The goal is a bulk modulus of 291.3 GPa, within 5.0 GPa, among 9 crystals of three elements. Each candidate is calculated in turn, using PET-OMat-S in UPET 0.3.1. The table below lists the mean nearest-neighbour distance for each candidate, as known from earlier calculations.

| candidate | structure | mean nearest-neighbour distance (Å) |
|---|---|---|
| Si2Ge3Pb | P3m1 | 2.476 |
| Mn2Fe5Co3 | P4/mmm | 2.448 |
| CaMg2Al2 | Cm | 2.843 |
| Co3Ni3Ru | R3m | 2.482 |
| Zr3Hf2Al | R32 | 3.030 |
| Al2NiRh | P3m1 | 2.458 |
| PbSnS2 | R-3m | 2.946 |
| BaGa4Au3 | P4/mmm | 2.775 |
| VMoN2 | R-3m | 2.097 |

For crystals of three elements, earlier results mostly pair a larger mean nearest-neighbour distance with a lower bulk modulus. Candidates are picked with this in mind.

The first candidate is Mn2Fe5Co3, with a bulk modulus of 182.2 GPa.

Below target, so we choose a smaller mean nearest-neighbour distance. VMoN2 (2.097 Å) gives 294.7 GPa.

With 294.7 GPa, VMoN2 reaches the target of 291.3 GPa. This took two runs.